Using PET-MAD-S 1.6+D3(BJ) in UPET, I calculate the density of 10 crystals of three elements one at a time until one reaches 5.41 g/cm³ within 0.20 g/cm³. For every candidate, the mean atomic mass is known in advance and given below.

| candidate | structure | mean atomic mass (u) |
|---|---|---|
| Al2SiO5 | Cmcm | 20.3 |
| YAgS2 | P3m1 | 65.2 |
| YTaO4 | P2_1 | 55.6 |
| CaIn2Se4 | I-4 | 83.7 |
| ZnCO3 | R-3c | 25.1 |
| TiSnS4 | P3m1 | 49.1 |
| TiSn2S6 | C2/m | 53.1 |
| AlIn7Se8 | Cm | 91.4 |
| AlBP2 | R3m | 24.9 |
| WSeS | P-6m2 | 98.3 |

For crystals of three elements, earlier results link a higher mean atomic mass to a higher density in most cases. I pick candidates with this in mind. I start with WSeS, which gives 8.48 g/cm³. The result is above the target. Next is TiSnS4, with a lower mean atomic mass of 49.1 u, which gives 3.84 g/cm³. From the last two results, a linear estimate puts the target at a mean atomic mass of about 65.7 u. Among the remaining crystals, YAgS2 is closest with 65.2 u. It gives 4.71 g/cm³. Drawing a straight line through the last two points, I expect the target near a mean atomic mass of 78.2 u. I take CaIn2Se4, at 83.7 u the nearest one left, and get 4.86 g/cm³. Below the target. A crystal with a higher mean atomic mass comes next, AlIn7Se8 with 91.4 u, giving 5.28 g/cm³. The search ends with AlIn7Se8, which gives 5.28 g/cm³. I needed five runs.